### Picking out one of the crystals that contain mercury by its longitudinal speed of sound

The search covers 15 crystals that contain mercury, looking for a longitudinal speed of sound of 3.899 km/s within 0.040 km/s, and each candidate is calculated individually with PBEsol in VASP.

From earlier calculations, the volume per atom of each candidate is already known:

```
candidate      structure  volume per atom (Å³)
Hg2SeS            P6_3mc                  27.2
Na4HgAs2            R-3m                  27.9
Be2HgS3             P3m1                  17.4
Hg5Se2S3           I-4m2                  26.9
MgHg3Se4              Pm                  28.3
ZnCdHgSe3           P3m1                  26.5
Zn3HgTe4            P3m1                  29.5
LiHgP       half-Heusler                  18.6
MgHg3Te4           P-43m                  34.3
Hg3SeS2             P3m1                  26.7
Be3HgTe4           P-43m                  25.0
Mg2Hg2Se3S          Fmm2                  26.6
AlInHgSe4            I-4                  27.1
Mg3HgTe2S2          P3m1                  28.0
HgCdTe2           P6_3mc                  34.4
```

Among crystals that contain mercury, earlier results indicate that a larger volume per atom usually goes with a lower longitudinal speed of sound. That trend is used to guide the search.

For the first candidate, Mg3HgTe2S2, the calculated longitudinal speed of sound is 3.761 km/s.

As the result lies below the target, the search continues with Hg5Se2S3, where the volume per atom is smaller at 26.9 Å³, and obtains 3.157 km/s.

This is a step away from the target for Hg5Se2S3, which the rule of thumb did not predict, so the volume per atom is not the whole story. The search continues with the remaining candidates. As the result lies below the target, the search continues with LiHgP, where the volume per atom is smaller at 18.6 Å³, and obtains 3.893 km/s.

That matches the target of 3.899 km/s, and the search ends after three runs.